Searching crystals of space group Amm2 for a given formation energy

Using SevenNet-0 in SevenNet 0.13.0, we calculate the formation energy of 10 crystals of space group Amm2 one after the other until one reaches -2.1266 eV/atom within 0.1000 eV/atom. For each candidate, the mean nearest-neighbour distance is already known from previous calculations. The table collects these values.

```
candidate     mean nearest-neighbour distance (Å)
Ba3CdO4                                      2.51
Zr3TiS8                                      2.61
FeNi2MoP2                                    2.26
Sr2YTaO6                                     2.10
Y2Al2SiGe                                    2.79
La2Ni5Cu5                                    2.55
HfTiPb2O6                                    2.05
Sn2Pb6Te5Se3                                 3.13
LiMg14Ga                                     3.09
Ba2SrTi3O9                                   2.06
```

Earlier results for crystals of space group Amm2 show that those with a larger mean nearest-neighbour distance mostly have a higher formation energy. This guides the choice of candidates. For Sn2Pb6Te5Se3, our first candidate, the calculation yields -0.4538 eV/atom. We are above the target and move to La2Ni5Cu5, whose mean nearest-neighbour distance of 2.55 Å is smaller. This gives -0.2533 eV/atom. Here La2Ni5Cu5 departs from the expected trend and moves away from the target, so more than the mean nearest-neighbour distance matters. The search continues. Since the result exceeds the target, the next candidate has a smaller mean nearest-neighbour distance. We take HfTiPb2O6 (2.05 Å) and find -2.4690 eV/atom. A linear estimate from the last two results places the target near a mean nearest-neighbour distance of 2.13 Å. We take Sr2YTaO6, the closest of those left at 2.10 Å, and obtain -3.0588 eV/atom. Against the rule of thumb, the result for Sr2YTaO6 moves away from the target. The mean nearest-neighbour distance is thus only part of the picture, and we go on. Since the result falls short of the target, the next candidate has a larger mean nearest-neighbour distance. We take Ba3CdO4 (2.51 Å) and find -2.1369 eV/atom. Here the result agrees with the target of -2.1266 eV/atom, which identifies this crystal as the one sought.